The question was at which biaxial strain in the (001) plane AlPS4 (P-42c) would have a mean nearest-neighbour distance of 2.1045 Å, to within 0.0004 Å. Calculations with PBE+D3(BJ) in CP2K were used to answer it. Calculations could be done only for the settings 0, +0.8, +1.6 and +2.4 %, and no values between or beyond these were available.

The search began at 0 %, with a result of 2.1017 Å.

At this point the value was too low. From physics, stretching a crystal usually moves its atoms apart. Following this, +1.6 % was run next and gave 2.1074 Å.

From a straight line through the two most recent runs, the target lay at about +0.79 %. The next run was made at +0.8 %, the nearest available setting, and gave 2.1044 Å.

This result was close enough to the target of 2.1045 Å, and the search was stopped after three runs.